This section searches 10 crystals of space group C2/m for one with a formation energy of -1.623 eV/atom, to within 0.100 eV/atom. Candidates are calculated one at a time with PBE in Quantum ESPRESSO 7.5. The following table collects the mean nearest-neighbour distance of every candidate, taken from earlier calculations.

```
candidate  mean nearest-neighbour distance (Å)
MgTiCu2O4                               1.8869
TaW2Si6                                 2.6401
Sr2ScTaO6                               2.1158
Si3GeO8                                 1.7870
ScInN2                                  2.2757
Hf3NbN4                                 2.2323
ScAlCu2O4                               1.8961
YScSi2O7                                1.7371
Sb4PClO4                                2.2815
Y4AlN5                                  2.3346
```

Earlier results for crystals of space group C2/m indicate that a larger mean nearest-neighbour distance mostly goes together with a higher formation energy. The choice of candidates was based on this.

For TaW2Si6, the first candidate, the formation energy is -0.360 eV/atom.

Since the result lies above the target, the next candidate should have a smaller mean nearest-neighbour distance. This is ScInN2, with 2.2757 Å, and its calculation gives -0.762 eV/atom.

The value exceeds the target, and the search therefore moves to a smaller mean nearest-neighbour distance. For Sr2ScTaO6, with a mean nearest-neighbour distance of 2.1158 Å, the result is -3.194 eV/atom.

The last two results define a straight line that reaches the target at a mean nearest-neighbour distance of about 2.2191 Å. Of the candidates not yet calculated, Hf3NbN4 (2.2323 Å) is closest, and its result is -1.572 eV/atom.

This crystal is therefore the one that was sought, found after four runs.